## The mean nearest-neighbour distance of TiCu (P4/nmm) and the pressure needed to reach a given value

For TiCu (P4/nmm), we look for the pressure that brings the mean nearest-neighbour distance to 2.515 Å, allowing a deviation of 0.005 Å, and we do so by running PBEsol calculations in VASP. The calculations, however, can be carried out only at 0, 5, 10, 15 and 20 GPa, so any answer has to come from among these settings.

At 0 GPa, the first calculation gives a value of 2.566 Å.
We know that pressure usually brings the atoms closer together. With the current value too high, this points us toward 10 GPa, and the run there gives 2.515 Å.
The result therefore lies close enough to the target of 2.515 Å, and we stop after two runs.